### Search for a target formation energy among crystals of four elements

This section searches 11 crystals of four elements for a formation energy of -2.69 eV/atom, with a tolerance of 0.10 eV/atom. The formation energy of each candidate is computed in turn with MACE 0.3.16 at the MACE-MPA-0 level.

Values of the volume per atom from earlier calculations are available for the candidates and are summarised below.

```
candidate           volume per atom (Å³)
NaZr2InO6 (P4/mmm)                14.383
Al2In2SbAs3 (Amm2)                27.799
AlGaIn2Sb4 (Pmm2)                 32.836
Na2TaNbS6 (R3)                    22.161
NbAlPb2O6 (P4/mmm)                12.806
LaYSc2O6 (R3)                     14.836
TaPt4MoSi6 (Pm)                   15.070
ZrHfCN (P2_1/m)                   12.273
AlGa2InP4 (P-4m2)                 22.230
LuYSi2O7 (C2/c)                   13.082
Sr2HfRuO6 (P4/mmm)                13.461
```

The choice was guided by earlier results for crystals of four elements, in which a larger volume per atom mostly comes with a higher formation energy. The first candidate is Al2In2SbAs3, with a formation energy of -0.28 eV/atom. Too high a value calls for a smaller volume per atom. The next candidate, NaZr2InO6 with 14.383 Å³, gives -2.47 eV/atom. A straight line through the last two results puts the target at a volume per atom of about 13.035 Å³. Of the crystals left, LuYSi2O7 comes nearest, at 13.082 Å³, and gives -3.42 eV/atom. From the last two results, a linear estimate gives roughly 14.082 Å³ for the volume per atom. The candidate left that comes nearest is Sr2HfRuO6 (13.461 Å³). It gives -2.71 eV/atom. This crystal is therefore the one that was looked for.